This search looks for the uniaxial strain along z that gives MgTe (wurtzite) a shortest interatomic distance of 2.806 Å, within 0.001 Å. Each run is a calculation with PBEsol in the unnamed code. Runs were possible at a fixed set of values, namely 0, +0.6, +1.2, +1.8, +2.4 and +3 %.

We start at 0 %. The result is 2.787 Å. The value stands too low at this point. Because stretching a crystal usually moves its atoms apart, the right move is clear. The search goes to +1.8 %. There it finds 2.802 Å. The last two runs define a straight line. It hits the target at roughly +2.28 %. At +2.4 %, the nearest setting, the value is 2.806 Å. This result is close enough to the target of 2.806 Å. The search is over after three runs.